Among 13 crystals that contain strontium, we are looking for a band gap of 2.54 eV, within 0.10 eV, calculating one candidate after another with LDA in GPAW. From previous calculations we know the formation energy for every candidate. Here they are:

```json
[
  {"candidate": "Sr2NbSnO6 (P4/mmm)", "formation energy (eV/atom)": -2.88},
  {"candidate": "BaSrZr2O6 (Amm2)", "formation energy (eV/atom)": -3.66},
  {"candidate": "SrNbTeO2 (P4/mmm)", "formation energy (eV/atom)": -1.95},
  {"candidate": "BaSrZr2O6 (Pmm2)", "formation energy (eV/atom)": -3.66},
  {"candidate": "SrTiO3 (P4mm)", "formation energy (eV/atom)": -3.54},
  {"candidate": "Sr2CuO4 (I4/mmm)", "formation energy (eV/atom)": -2.12},
  {"candidate": "Sr2TiSnO6 (P4/mmm)", "formation energy (eV/atom)": -3.05},
  {"candidate": "Sr2TiMnO6 (Fm-3m)", "formation energy (eV/atom)": -3.09},
  {"candidate": "Sr2HfTiO6 (I4/m)", "formation energy (eV/atom)": -3.62},
  {"candidate": "BaSrTiSnO6 (F-43m)", "formation energy (eV/atom)": -3.04},
  {"candidate": "BaSrZnMoO6 (R-3m)", "formation energy (eV/atom)": -2.71},
  {"candidate": "Sr2ZrTiO6 (P4mm)", "formation energy (eV/atom)": -3.58},
  {"candidate": "Sr2Hg (I4/mmm)", "formation energy (eV/atom)": -0.45}
]
```

Among crystals that contain strontium, a higher formation energy has mostly gone with a smaller band gap in earlier results, so that is our guide here. The search opens with SrNbTeO2. Its band gap is 0.00 eV. Since we fell short, the next candidate is Sr2HfTiO6, whose formation energy is lower at −3.62 eV/atom. It comes out at 2.80 eV. Going by a linear estimate from the last two results, the target lies at a formation energy of about −3.46 eV/atom. The best match left is SrTiO3 at −3.54 eV/atom, giving 1.86 eV. To bring the value up to the target, we chose a crystal with a lower formation energy, namely Sr2ZrTiO6 at −3.58 eV/atom. The result is 2.56 eV. So this is the crystal we were looking for, and the search ends after four runs.